Goal: find the pressure at which the maximum atomic spin moment of CrMo3N4 (P-3m1) equals 0.600 μB to within 0.010 μB. Method: LDA calculations in SIESTA. The crystal structures were relaxed beforehand with a different method, PBEsol. Only the following settings can be used in a run: 0, 5, 10 and 15 GPa.

Run 1 is at 0 GPa and gives 0.780 μB. The result of the first run, made at the edge of the range of settings, was above the target. This leaves settings on one side only. Of these, 5 GPa is run next, with the result 0.688 μB. The linear estimate from the last two runs is about 9.8 GPa. At 10 GPa, the nearest available setting, the result is 0.595 μB. This lies within the tolerance around the target, and the search is complete after three runs.

Here are all the runs from the steps above, in the order in which they were made.

| pressure (GPa) | max. spin moment of an atom (μB) |
|---|---|
| 0 | 0.780 |
| 5 | 0.688 |
| 10 | 0.595 |